Finding the strain along [001] under uniaxial stress that gives Zn3Ni3Au2 (P-4m2) a chosen uniaxial stress

The aim is to find the strain along [001] under uniaxial stress at which Zn3Ni3Au2 (P-4m2) has a uniaxial stress of -1.397 GPa, to within 0.100 GPa. Each trial setting is calculated with PBEsol using VASP. Runs are available at -1.5, -0.75, +0.75 and +1.5 % and at no other settings.

We begin at -0.75 % and obtain -0.680 GPa. The value obtained so far is too high. Since more stretching needs more tensile stress, the next run uses -1.5 %, which gives -1.427 GPa.

This is within the tolerance, so the search is complete. An interpolation between the runs suggests that the value would be exactly -1.397 GPa at about -1.470 %.